Here the task is to find the biaxial strain in the (001) plane that brings the maximum zone-centre phonon frequency without LO shift of MgW (Cmmm) to 292.0 cm⁻¹, with a tolerance of 0.4 cm⁻¹. The runs are done with PET-OMAD-S in UPET. Keep in mind that the only settings I am able to compute are -1.5, -0.75, 0, +0.75 and +1.5 %.

The first run, at +0.75 %, gives 285.6 cm⁻¹. The value is too low. With only one run I cannot yet tell in which direction to move, so I make a second run at +1.5 %, which gives 283.8 cm⁻¹.

A linear estimate based on the last two runs points to about -1.92 %. At -1.5 %, the nearest available setting, the result is 292.2 cm⁻¹. That meets the target 292.0 cm⁻¹ within the tolerance, and I stop.